This search targets a minimum direct gap of 1.000 eV, within 0.006 eV, for Sc2Te2Se (single layer). The variable is the strain along the line at right angles to a shortest lattice vector under uniaxial stress, and PBE calculations in VASP supply each value. Only the settings 0, +1, +2 and +3 % enter the calculations, so the answer must come from among them.

We begin at 0 % and obtain 1.125 eV. With the first run at the edge of the range and its value too high, every remaining candidate lies on one side. The search turns to +2 % and obtains 1.040 eV. The linear estimate from the last two runs points to about +2.9 %. We run the nearest available setting, +3 %, and obtain 0.999 eV. With this result inside the tolerance, the search concludes.